**Finding a crystal with a given formation energy among crystals that contain bismuth**

The task is to find, among 13 crystals that contain bismuth, one with a formation energy of −1.42 eV/atom, within 0.09 eV/atom. Candidates are calculated one after another with PBEsol in VASP. For each candidate, the volume per atom is available from earlier calculations:

```
candidate                  volume per atom (Å³)
PtBi4 (P4/nbm)                            27.62
BaBi2Cl8 (C2/m)                           25.25
ScBiO3 (cubic perovskite)                 13.07
VCdBi2 (R-3m)                             24.00
AlBiO3 (P-3m1)                            12.42
Co2AuBiO4 (C2/m)                          11.96
KHf2BiO6 (Pmm2)                           13.89
NaBiS2 (Cmmm)                             23.33
AlGa7Bi8 (P-4m2)                          31.76
Bi2Te3 (I4_1md)                           36.05
Nb12Bi3Sb (Fm-3)                          18.49
AlBiAsP (Cc)                              24.18
GeBi2Te2Se2 (Imm2)                        30.33
```

For crystals that contain bismuth, earlier results suggest that the formation energy is mostly higher where the volume per atom is larger. We use this as a guide.

Starting with KHf2BiO6, we obtain −2.79 eV/atom. The value is too low. BaBi2Cl8, whose volume per atom is larger at 25.25 Å³, comes next and gives −1.43 eV/atom. This crystal therefore meets the target of −1.42 eV/atom, and the search is complete.